Adjusting the biaxial strain in the (0001) plane to set the mean nearest-neighbour distance of PtSnSeS3 (P3m1)

Calculations with PBE+D3(BJ) in the unnamed plane-wave code were made to find at which biaxial strain in the (0001) plane the mean nearest-neighbour distance of PtSnSeS3 (P3m1) would come to 2.4940 Å, with a tolerance of 0.0010 Å. Calculations could be performed at -2.4, -1.6, -0.8 and 0 %, and at these settings alone.

The first run, at 0 %, gave 2.5118 Å. The value obtained so far was too high. Since stretching a crystal usually moves its atoms apart, the next run used -1.6 %, which gave 2.4974 Å.

Moving further in the same direction, to -2.4 %, gave 2.4905 Å, since the last step had not gone far enough. -2.4 % and -1.6 % were neighbouring settings, and the target of 2.4940 Å lay between their results, yet neither came within the tolerance. The closer was -1.6 %, with 2.4974 Å. A straight line between the two results reached the target at about -1.99 %.